The aim here is to find, among 11 crystals of space group R3m that contain arsenic, one with a maximum zone-centre phonon frequency without LO shift of 249.4 cm⁻¹ to within 6.0 cm⁻¹. Each candidate gets its own PET-OMat-S calculation in UPET, one after the other.

Earlier calculations already give the volume per atom of each candidate, listed below.

<table>
<tr><th>candidate</th><th>volume per atom (Å³)</th></tr>
<tr><td>AlGa6As4P3</td><td>22.48</td></tr>
<tr><td>MgPtAs2</td><td>24.48</td></tr>
<tr><td>Ga7As5P2</td><td>22.95</td></tr>
<tr><td>In7As5P2</td><td>28.72</td></tr>
<tr><td>Al3Ga2As5</td><td>23.65</td></tr>
<tr><td>Al7As5P2</td><td>22.75</td></tr>
<tr><td>Ga3In2As5</td><td>26.16</td></tr>
<tr><td>GaIn2As2P5</td><td>23.95</td></tr>
<tr><td>In4As2PN</td><td>25.24</td></tr>
<tr><td>Mg2AsBr</td><td>29.93</td></tr>
<tr><td>In7As6P</td><td>29.20</td></tr>
</table>

We lean on earlier results for crystals of space group R3m that contain arsenic, in which a larger volume per atom mostly goes together with a lower maximum zone-centre phonon frequency without LO shift.

The first candidate is Ga7As5P2, and it gives 349.1 cm⁻¹.

To bring the value down to the target, we chose a crystal with a larger volume per atom, namely Ga3In2As5 at 26.16 Å³. The result is 248.6 cm⁻¹.

With that, we have found the crystal we wanted, and no further candidates need checking.